What shear strain between [110] and [001] brings the mean nearest-neighbour distance of PdPt3 (Cu3Au type) to 2.774 Å? We accept anything within 0.002 Å and find it with PBE calculations in VASP. Keep in mind that runs are possible only at 0, +1.2, +2.4 and +3.6 %, and at no other setting.

We begin at 0 %, which gives 2.798 Å. Since the first run sat at one end of the range and its value was already too high, there is only one direction left to go. So we move to +1.2 %, which gives 2.786 Å. From the last two runs, a linear estimate says about +2.4 %. We go to +2.4 %, as close as we can get, and the result is 2.775 Å. So +2.4 % does it, with 2.775 Å. We got there in three runs.